**The volume per atom of Cr (bcc) as a function of share of Cr replaced by W**

Our task is to find the share of Cr replaced by W that brings the volume per atom of Cr (bcc) to 11.05 Å³, within 0.20 Å³. Each trial is a calculation with PET-OMAD-S, run in UPET. Not every setting can be computed. The runs are limited to 0, 25, 50, 75 and 100 %.

Our first run is at 75 %. It yields 14.70 Å³. The result is too high, but one point alone does not show the direction. A second run at 100 % gives 15.71 Å³. That step took us away from the target. We turn around and try 50 %, obtaining 13.45 Å³. That step brought us closer but did not reach the target. We go on to 25 % and obtain 12.37 Å³. Still short of the target, we push on in the same direction. At 0 % the value is 11.10 Å³. This is within the tolerance of the target, so the search ends after five runs.